## Search among crystals of four elements for a given effective electron mass

Sought: which of 13 crystals of four elements has an effective electron mass of 0.13 mₑ, within 0.02 mₑ. The effective electron mass is calculated with r2SCAN in VASP, one candidate at a time. The candidates and their minimum direct gap, taken from earlier calculations:

| candidate | minimum direct gap (eV) |
|---|---|
| Y2AlIn3N6 (Cm) | 1.02 |
| Sc5AlInN7 (Cm) | 1.51 |
| YSc2Al3N6 (Amm2) | 1.47 |
| Cs2CdSe2O6 (R-3m) | 4.47 |
| Al4SbAs2P (I-4) | 1.45 |
| LaScAl2O6 (Fm-3m) | 2.14 |
| YScGaN3 (Pm) | 1.46 |
| Al4GaSb2As3 (R3m) | 0.43 |
| MgCd4Te4S (Cm) | 1.34 |
| CaSn2PbO6 (Fm-3m) | 2.40 |
| BaCaSn2O6 (Amm2) | 2.70 |
| Al2In2BN5 (I-4m2) | 1.42 |
| SiGe2SnO8 (Imm2) | 2.60 |

Previous results for crystals of four elements indicate that a larger minimum direct gap mostly comes with a larger effective electron mass. Candidates were chosen with this in mind. BaCaSn2O6 is calculated first. Its effective electron mass comes out as 0.22 mₑ. Above target, so the next candidate has a smaller minimum direct gap: LaScAl2O6 at 2.14 eV, giving 0.79 mₑ. Against the rule of thumb, LaScAl2O6 moved the result away from the target. Clearly the minimum direct gap is not the only factor, and the search goes on. To bring the result down, Al4GaSb2As3 is calculated next, with a smaller minimum direct gap of 0.43 eV. It gives 0.10 mₑ. The value lies below the target. A larger minimum direct gap is therefore sought, and Y2AlIn3N6, at 1.02 eV, gives 0.12 mₑ. This crystal matches the target, so the search is stopped. Total: four runs.